### A crystal of the required effective hole mass among crystals of space group P-3m1

We searched among 9 crystals of space group P-3m1 for one with an effective hole mass of 0.15 mₑ, within 0.03 mₑ, calculating the effective hole mass of one candidate at a time with LDA in SIESTA 5.4.2. We took the crystal structures as previously relaxed with PBE. Each candidate's band gap had been calculated earlier. The values were as follows.

```
candidate	band gap (eV)
NaLiCu2Te2	0.7
NaLiAg2Te2	0.4
BaSrMg4Bi4	0.4
CsLi3S2	2.5
CsAu3S2	2.4
ScAl3O6	3.9
HgSnPb4S6	0.4
HgSnPb4Se6	0.3
ScInN2	0.6
```

The choice was guided by earlier results for crystals of space group P-3m1: among them, a larger band gap mostly came with a larger effective hole mass.

Starting with CsLi3S2, we found an effective hole mass of 2.61 mₑ. Being too high, the result led to the choice of NaLiAg2Te2, a crystal with a smaller band gap of 0.4 eV, which yielded 0.15 mₑ. With the value inside the tolerance around the target of 0.15 mₑ, this crystal was the answer, found after two runs.